There are 12 crystals of space group P4/mmm to choose from. We look for one with an elastic constant C44 of 105.24 GPa, within 4.00 GPa, calculating one candidate at a time with PET-OMat-S in UPET 0.3.1.

The following table gives the mean nearest-neighbour distance of the candidates. The values come from earlier calculations.

| candidate | mean nearest-neighbour distance (Å) |
|---|---|
| Ni2CN | 2.03 |
| CoPtSi4 | 2.36 |
| CoNiMo2 | 2.56 |
| LuCd2Pt | 2.91 |
| Fe2CoNi5 | 2.48 |
| Al3CoCu2 | 2.53 |
| Lu5Y2GaN8 | 2.32 |
| TaNbC2 | 2.25 |
| LaInN2 | 2.49 |
| VMn5Co4 | 2.48 |
| Y2Ga8Cu | 2.79 |
| VZn2Au | 2.73 |

Among crystals of space group P4/mmm, a larger mean nearest-neighbour distance has in earlier results mostly gone together with a lower elastic constant C44. The search draws on this tendency.

Starting with TaNbC2, we obtain 130.40 GPa.

Since the value is too high, the next candidate should have a larger mean nearest-neighbour distance. For CoPtSi4 (2.36 Å), the result is 45.57 GPa.

A linear estimate gives a mean nearest-neighbour distance of about 2.28 Å for the target. Of the candidates left, Lu5Y2GaN8 lies closest, at 2.32 Å. It gives 124.29 GPa.

The search ends without a match. On the results so far and the rule that guided the search, the wanted crystal should have a mean nearest-neighbour distance between 2.32 Å and 2.36 Å. None of the untried candidates lies in that range. The closest result was that of Lu5Y2GaN8, at 124.29 GPa.